Calculations with PET-OMat-S in UPET, done one candidate at a time, were used to find which of 12 crystals of space group Cm has a bulk modulus of 81.29 GPa, within 5.00 GPa.

Each candidate already has a calculated mean nearest-neighbour distance from earlier work. These are the values:

```
candidate    mean nearest-neighbour distance (Å)
Sn4Se3S5                                  2.6393
Cs4Sb3P3                                  2.9504
GeSn3C2                                   2.2963
Al5Cu4Ag                                  2.4933
BaSr3Pb4                                  3.3567
Si5GeC4                                   1.8582
Mg3ZnCd2Te6                               2.7673
SiSn4Pb3                                  2.8124
Si4Ge7Sn                                  2.4371
Hg2SeS                                    2.6326
MgHg5S6                                   2.5559
Nb2AsP                                    2.5679
```

The choice is guided by earlier results for crystals of space group Cm, where a larger mean nearest-neighbour distance mostly came with a lower bulk modulus.

MgHg5S6 first: 50.54 GPa. Since the value is too low, a smaller mean nearest-neighbour distance is needed. GeSn3C2, with 2.2963 Å, gives 78.63 GPa. This crystal meets the target within the tolerance. Total: two runs.